# Minimum direct gap across crystals that contain phosphorus: a screening study

Among 10 crystals that contain phosphorus, the search is for one with a minimum direct gap of 2.322 eV within 0.070 eV, using WC calculations in SIESTA 5.4.2, one candidate at a time.

The table below lists the mean nearest-neighbour distance for each candidate, taken from earlier calculations.

```
candidate         mean nearest-neighbour distance (Å)
Ga2AsP (Cm)                                      2.40
K4ZnP2 (C222_1)                                  2.84
K4CdP2 (R-3m)                                    2.90
AlIn6As3P4 (R3m)                                 2.54
Ga4P3F3 (Cm)                                     2.11
Li3P (P6_3/mmc)                                  2.49
BP (R-3m)                                        1.88
Al3SbAsP (Imm2)                                  2.48
AlIn2SbP2 (Imm2)                                 2.54
Ga5AsP4 (I-4m2)                                  2.38
```

Among crystals that contain phosphorus, a larger mean nearest-neighbour distance has mostly gone with a smaller minimum direct gap in earlier results. The choice of candidates follows this trend.

A first calculation, for Ga4P3F3, yields a minimum direct gap of 1.878 eV. This is too low, so a crystal with a smaller mean nearest-neighbour distance is next: BP, with 1.88 Å. It gives 2.357 eV. After two runs, BP reaches 2.357 eV and so meets the target of 2.322 eV.